We want the biaxial strain in its plane at which Ge2Bi2Se5 (single layer) has a mean nearest-neighbour distance of 2.8626 Å, to within 0.0006 Å. To find it we run MACE-MPA-0 in MACE 0.3.16 at several settings. Calculations can be done at -0.5, 0, +0.5 and +1 %, and at no other setting.

The first run, at 0 %, gives 2.8538 Å. The value so far is too low. Since stretching a crystal usually moves its atoms apart, the next setting to try is +0.5 %, which gives 2.8581 Å. From the last two runs, a straight line predicts the target at roughly +1.02 %. The nearest setting on offer is +1 %. It yields 2.8624 Å. The result lies within the tolerance, and we stop the search at this point.